Finding the biaxial strain in the (001) plane that gives WSnO5 (Pm) a chosen volume per atom

We want the biaxial strain in the (001) plane at which WSnO5 (Pm) has a volume per atom of 14.15 Å³, with a tolerance of 0.04 Å³. Each run is a SevenNet-l3i5 calculation in SevenNet 0.13.0. Only the following settings can be used in a run: -1.6, -0.8, 0, +0.8 and +1.6 %.

Run 1 is at 0 % and gives 14.32 Å³.

The next run uses -1.6 % and gives 13.93 Å³. This choice follows from two facts: the value so far is too high, and stretching a crystal usually gives it more volume.

The linear estimate from the last two runs is about -0.70 %. At -0.8 %, the nearest available setting, the result is 14.13 Å³.

No further runs are needed, because this value is within the tolerance. In total, the search took three runs.